The aim is to find, among 12 films with (010) faces that contain nickel, a crystal whose surface energy is 1.444 J/m² to within 0.060 J/m². Each candidate is calculated in turn with PET-OMAD-S using UPET 0.3.1.

The candidates and their mean nearest-neighbour distances, as obtained in earlier calculations, are as follows:

| candidate | crystal structure | film | mean nearest-neighbour distance (Å) |
|---|---|---|---|
| YNi(010) | Pnma | 8.1 Å | 2.55 |
| HfNi(010) | Cmcm | 14.6 Å | 2.59 |
| NiGe(010) | Pnma | 5.2 Å | 2.32 |
| Ni3Pd2PtSi3(010) | Amm2 | 10.6 Å | 2.33 |
| NiPdSi2(010) | Pmn2_1 | 16.1 Å | 2.33 |
| NiSi(010) | Pmmn | 9.8 Å | 2.31 |
| NiPtSi2(010) | Pmc2_1 | 11.7 Å | 2.32 |
| ZrNiSi2(010) | Pmn2_1 | 11.3 Å | 2.45 |
| CoNiSi2(010) | Pmc2_1 | 17.5 Å | 2.24 |
| ZrNi(010) | Cmcm | 19.7 Å | 2.60 |
| CoNiGe2(010) | Pmc2_1 | 11.7 Å | 2.30 |
| FeNiB2(010) | Pmc2_1 | 3.9 Å | 1.86 |

Among films with (010) faces that contain nickel, earlier results indicate that a larger mean nearest-neighbour distance usually goes with a lower surface energy. That trend is used to guide the search. First up is HfNi(010), with a result of 1.615 J/m². The result is too high, so a crystal whose mean nearest-neighbour distance is larger comes next. That is ZrNi(010) (2.60 Å), which gives 1.438 J/m². That matches the target of 1.444 J/m², and the search ends after two runs.